### Which of the crystals of two elements reaches a target effective electron mass

Among 8 crystals of two elements, we look for a crystal whose effective electron mass equals 0.51 mₑ within 0.01 mₑ. Each candidate is calculated in turn with PBEsol+SOC in FLEUR MaX-R8.1. All crystal structures are relaxed beforehand with PBEsol.

We collect the band gap of the candidates, taken from earlier calculations, in the following table.

\begin{tabular}{lrr}
\hline
candidate & structure & band gap (eV) \\
\hline
Na2Se & antifluorite & 1.880 \\
SrTe & rock salt & 1.289 \\
Na2Te & antifluorite & 1.770 \\
Li2O & antifluorite & 4.860 \\
Na2S & antifluorite & 2.397 \\
Li2Te & antifluorite & 2.076 \\
Na2O & antifluorite & 1.956 \\
Li2S & antifluorite & 3.177 \\
\hline
\end{tabular}

Earlier results for crystals of two elements show that those with a larger band gap mostly have a larger effective electron mass, and this trend guides the choice among the candidates.

For Na2O, the first candidate, we obtain an effective electron mass of 0.32 mₑ. To bring the value up, we select Li2O, whose band gap of 4.860 eV is larger, and obtain 0.51 mₑ. With this result, the search finds the crystal that matches the target of 0.51 mₑ.